The aim is the biaxial strain in the (100) plane giving SnO2 (rutile) a volume per atom of 12.36 Å³, within 0.01 Å³, found by PET-OMat-S+D3(BJ) calculations in UPET 0.3.1. Results are available solely for -0.75, 0, +0.75 and +1.5 %.

Initially, at 0 %, the value is 12.42 Å³.

The result is too high, and because stretching a crystal usually gives it more volume, the correction points toward −0.75 %. The run there gives 12.36 Å³. This is within the tolerance of the target, and the search ends.